The volume per atom of W5Si7Ge3 (Fmm2) depends on the biaxial strain in the (001) plane. Which biaxial strain in the (001) plane gives 14.567 Å³, within 0.030 Å³? PBE calculations in VASP 6.6.1 are used to find out. Runs are available only at 0, +0.75, +1.5 and +2.25 %.

The search starts at +0.75 %. The result is 14.373 Å³. So far the value is too low. The search moves to +2.25 % because stretching a crystal usually gives it more volume. Result: 14.728 Å³.

A straight line through the last two runs reaches the target at about +1.57 %. The nearest setting available is +1.5 %. It gives 14.549 Å³. This meets the target of 14.567 Å³. No further runs.